For AuPd3 (Cu3Au type), the biaxial strain in the (110) plane is to be found at which the volume per atom equals 15.00 Å³ to within 0.03 Å³. The question is answered by calculations with PET-OMAD-S, using UPET. No settings other than -2, -1, 0, +1 and +2 % were considered in the calculations.

The search is started at 0 %, where 15.12 Å³ is obtained. The next run used -2 %, which gave 14.90 Å³. This setting was chosen on the side indicated by physics, since stretching a crystal usually gives it more volume and the preceding value was too high. By a linear estimate from the last two runs, the target lies at about -1.1 %. The run is made at the nearest available setting, -1 %, and gives 15.00 Å³. The deviation from the target is within the tolerance. The search was therefore closed.

The following table lists every run described above, in the order of execution.

```
strain (%),volume per atom (Å³)
0,15.12
-2,14.90
-1,15.00
```